Let's find, for LiBeAs (P4/nmm), the strain along [100] under uniaxial stress at which the uniaxial stress is 1.7 GPa, allowing 0.3 GPa either way. The calculations are done with WC in SIESTA 5.4.2. Our options for the calculation are -2, -1, +1 and +2 %. Any answer has to be one of these.

Starting with −1 %, the result is −1.8 GPa.

So far the result is too low. We know that more stretching needs more tensile stress. That points us to +2 %, which comes out at 2.6 GPa.

Drawing a straight line through these two points, the target falls at roughly +1.4 %. We go to +1 %, the closest setting we can use, and get 1.5 GPa.

That is within the tolerance, so we stop.

Here are all the runs from above, listed in the order they were done.

\begin{tabular}{lr}
\hline
strain (\%) & uniaxial stress (GPa) \\
\hline
-1 & -1.8 \\
2 & 2.6 \\
1 & 1.5 \\
\hline
\end{tabular}